The aim is to find the biaxial strain in the (010) plane at which the mean nearest-neighbour distance of Al6GaP7 (Cm) reaches 2.355 Å, to within 0.002 Å. Calculations with r2SCAN in the unnamed plane-wave code are used for this. The available settings are limited to -3, -2, -1 and 0 %.

Starting at 0 % gives 2.370 Å.

With the result too high and given that stretching a crystal usually moves its atoms apart, the search moves to -2 %: 2.339 Å.

The straight line through the two most recent runs meets the target at about -1.0 %. At -1 %, the nearest setting, the result is 2.354 Å.

The result is close enough to the target, and no further runs are needed.